For CoIrRu (P3m1), the pressure is varied until the mean nearest-neighbour distance is within 0.003 Å of 2.543 Å. All runs use SevenNet-0 in SevenNet. The data set contains runs at 0, 3, 6 and 12 GPa and at no other settings.

The first run, at 0 GPa, gives 2.613 Å. The current value is too high. Since pressure usually brings the atoms closer together, the next setting is 6 GPa, which gives 2.577 Å. Fitting a straight line to the last two results puts the target near 11.7 GPa. The run at 12 GPa, the closest available setting, gives 2.544 Å. The result matches 2.543 Å within the tolerance. The search ends after three runs.